## Tuning the strain normal to the plane of Li2S (antifluorite) through the biaxial strain in the (001) plane

The strain normal to the plane of Li2S (antifluorite) should come to -0.44 %, within 0.08 %. Runs with WC in SIESTA search for the biaxial strain in the (001) plane that gives it. The only available settings are -2, -1, +1 and +2 %.

A first run at +2 % yields -0.78 %. Because a crystal that is stretched in a plane usually gets thinner across it, a value that is too low points to -1 % as the next setting. It gives 0.40 %. The linear estimate from the last two runs is about +1.1 %, so the next run is at +1 %, the nearest setting: -0.39 %. The target, -0.44 %, is reached within tolerance, so the search ends here after three runs.